The aim here is to find the pressure at which KNaO (half-Heusler) has a volume per atom of 14.3 Å³, to within 0.2 Å³. The runs were done with r2SCAN in VASP. Calculations are available only at the following settings: 0, 5, 10, 15 and 20 GPa.

Starting from 0 GPa, the first result is 18.1 Å³. The value so far is too high. Since pressure lowers the volume per atom, the next setting to try is 10 GPa, which gives 15.2 Å³. A straight line through the last two runs reaches the target at about 13.1 GPa. The nearest available setting is 15 GPa, which gives 14.4 Å³. The search is finished: the result lies within the tolerance, reached in three runs.